The question here is at which strain along [0001] under uniaxial stress the mean nearest-neighbour distance of Si2Ge (P3m1) reaches 2.3850 Å, within 0.0010 Å. We answer it with PBEsol calculations in VASP. The available settings are limited to -1, 0, +1 and +2 %.

The first run, at -1 %, gives 2.3653 Å. Our current value is too low, and stretching a crystal usually moves its atoms apart. The search therefore moves to +1 %, which gives 2.3791 Å.

A linear estimate from the last two runs points to about +1.9 %. The nearest setting we can use is +2 %, and it gives 2.3853 Å. This is close enough to the target, and no further runs are needed.